We search 12 crystals of two elements for one whose Fermi velocity equals 3.0 ×10⁵ m/s within 0.3 ×10⁵ m/s. Each candidate in turn gets a calculation with PBE in Quantum ESPRESSO.

We know the volume per atom of each candidate from earlier calculations, and the table shows these values.

```
candidate,structure,volume per atom (Å³)
Al3Rh,Cu3Au type,14.5
SiGe2,fluorite,20.0
CuO,zinc blende,11.6
Cu2Pb,I4/mmm,17.9
TaGa2,P6/mmm,16.3
Ti2N,R-3m,12.6
TaSi,I-4m2,16.9
FePd,NiAs type,14.0
InCu,CsCl type,17.7
HfIr3,Cu3Au type,15.6
PtGe2,P6/mmm,17.4
WN,wurtzite,11.9
```

Among crystals of two elements, a larger volume per atom mostly goes with a higher Fermi velocity, as earlier results show. The search uses this to choose its candidates.

We begin with WN and obtain 3.9 ×10⁵ m/s.

Since the value is too high, we choose CuO, with a smaller volume per atom of 11.6 Å³. The calculation gives 2.7 ×10⁵ m/s.

This value meets the target of 3.0 ×10⁵ m/s, so the search has found its crystal.